### Lattice parameter c of ZnSn3O4 (P4mm) as a function of pressure

We sought the pressure at which the lattice parameter c of ZnSn3O4 (P4mm) reaches 8.8112 Å within 0.0500 Å, using rVV10 calculations in the unnamed code. Calculations are available only at the following settings: 0, 1.5, 3, 4.5 and 6 GPa.

The first run, at 6 GPa, gives 8.4349 Å. Because pressure usually shortens the lattice parameters, a value that is too low indicates on which side the target lies. The next run was therefore made at 3 GPa and yielded 8.8085 Å. The tolerance is thus satisfied, and the search terminates after two runs.